Locating a given effective hole mass among crystals that contain magnesium

To identify which of 14 crystals that contain magnesium had an effective hole mass of 0.86 mₑ within 0.06 mₑ, the candidates were calculated individually with LAK in VASP. The calculations used structures that had previously been relaxed with PBE. The following table records the band gap of the candidates, taken from calculations made earlier.

```
candidate    structure  band gap (eV)
MgS             P6_3mc            4.5
Mg2Zn5CdTe8        R3m            1.6
MgSiO3            C2/c            5.3
Mg2TiGeO6           R3            3.8
MgTe            P6_3mc            3.2
BaMgSe2           R-3m            2.4
Mg3Cd5SeS7         R3m            2.1
Mg2Zn3O5           R3m            2.0
MgHgTeSe           R3m            0.6
MgZn2O3             Cm            2.1
Mg2Zn3Se5          R3m            2.4
Mg2ZnCdO4          R3m            2.1
MgSe            P6_3mc            3.6
Mg2Ge2As3P          C2            1.6
```

In earlier results for crystals that contain magnesium, crystals whose band gap was larger mostly also had a larger effective hole mass. Candidates were chosen with this in mind. MgSe was calculated first, and its effective hole mass was found to be 0.68 mₑ. To raise the result, a candidate with a larger band gap was selected, namely MgS (4.5 eV). It gave 0.87 mₑ. With this result the search was complete, as the crystal met the target.